## The static permittivity of ZrO2 (Pca2_1) as a function of biaxial strain in the (001) plane

The question is at which biaxial strain in the (001) plane the static permittivity of ZrO2 (Pca2_1) reaches 24.50, within 0.07. Calculations with PBEsol in VASP answer it. Calculations are available only at -1.5, -1, -0.5 and 0 %, so the answer must be chosen from these settings.

The search begins at -0.5 % with a value of 25.37.
The value is above the target. As a single point gives no direction, the next run is at -1 %, which yields 24.93.
A straight line through the two latest results gives about -1.49 % for the target. The nearest available setting, -1.5 %, yields 24.48.
This meets the target of 24.50 within the tolerance, and no further runs are needed.